Searching crystals of four elements for a chosen formation energy

We look for a crystal among 11 crystals of four elements with a formation energy of -1.18 eV/atom. A deviation of up to 0.10 eV/atom is accepted. Each candidate is calculated separately with VASP 6.6.1 at the PBEsol level. We list the mean atomic mass of each candidate, which is already known.

```
candidate   structure  mean atomic mass (u)
Mg3CdSe3S         R3m                    57
CsAg2PS4        I-42m                    63
AlNi2PtIr4       R-3m                   139
Sn6Te3SeS4         P1                    93
LaScNb2O8          Cm                    41
Ni4CuAuSn2       Amm2                    92
AlIn2B2P5          Cm                    43
ZrHf2TiO8        Cmmm                    52
SnPb4TeSe4        R3m                   139
Al3GaB2N6        P31m                    21
LaSc2FeO6          R3                    38
```

We pick candidates using earlier results for crystals of four elements. In that group, mean atomic masses and formation energies mostly rise together.

The search begins with SnPb4TeSe4, which gives -0.49 eV/atom. Since the value is too high, we look for a lower mean atomic mass. Ni4CuAuSn2 has 92 u. It gives -0.14 eV/atom. With Ni4CuAuSn2, the value moved away from the target. This shows that the mean atomic mass is only a rough guide. Since the value is too high, we look for a lower mean atomic mass. CsAg2PS4 has 63 u. It gives -0.47 eV/atom. The result is above the target. The next candidate should have a lower mean atomic mass. We take LaScNb2O8, whose mean atomic mass is 41 u, and get -3.14 eV/atom. A linear estimate from the last two points suggests a mean atomic mass near 57 u. The closest remaining crystal is Mg3CdSe3S, at 57 u. The result is -1.09 eV/atom. This crystal meets the target of -1.18 eV/atom within the tolerance. We stop here, after five runs.